### Which strain along [010] under uniaxial stress brings the density of TaMoS4 (C2/m) to its target value

Our aim was to locate the strain along [010] under uniaxial stress at which TaMoS4 (C2/m) has a density of 6.17 g/cm³, allowing a deviation of 0.01 g/cm³, and we did this through a series of PBE+D3(BJ) calculations in VASP. The set of settings we were able to run comprises -1.5, 0, +1.5 and +3 % and nothing else.

The search opened with a run at 0 %, which gave 6.23 g/cm³.

Since stretching a crystal usually lowers its density, and the value found so far was too high, the search shifted to +3 %, where the result was 6.11 g/cm³.

A linear estimate from the latest two points places the target at roughly +1.5 %, and the run at the nearest setting, +1.5 %, returned 6.17 g/cm³.

That is close enough to the target of 6.17 g/cm³, and no further runs were needed.